Calculations with VASP at the r2SCAN+D3(BJ) level are applied to 11 sheets that contain selenium, one at a time, to find a crystal whose minimum direct gap is 2.011 eV within 0.050 eV. The mean nearest-neighbour distance of each candidate is known from earlier calculations and is listed in the following table.

```
candidate,form,mean nearest-neighbour distance (Å)
InSbSe3,single layer,2.759
ZrHf3Se3S5,2 layers,2.569
CdPSe3,2 layers,2.316
ScSb3Te2Se4,2 layers,2.786
Hf3SeS5,3 layers,2.548
Sb2TeSe2,"parallel, Se over Te",2.871
HfSe2,single layer,2.666
WMoSe4,3 layers,2.527
In3Se2S,2 layers,2.594
HfSnSe2S2,single layer,2.599
SnSe2,"parallel, Se over Sn",2.711
```

Earlier results for sheets that contain selenium point to a common trend: where the mean nearest-neighbour distance is larger, the minimum direct gap is mostly smaller. This relation guided the choice of candidates.

Beginning with ScSb3Te2Se4, one obtains a minimum direct gap of 0.361 eV.

Too low a result leads next to CdPSe3, whose mean nearest-neighbour distance of 2.316 Å is smaller, and the calculation gives 2.083 eV.

The value lies above the target, which points to a candidate whose mean nearest-neighbour distance is larger. For WMoSe4, with 2.527 Å, the result is 1.455 eV.

After three runs, the search ends without a match. Both the accumulated results and the selection rule point to a mean nearest-neighbour distance between 2.316 Å and 2.527 Å for the sought crystal, but no remaining candidate lies in this range, and the nearest result, 2.083 eV, belongs to CdPSe3.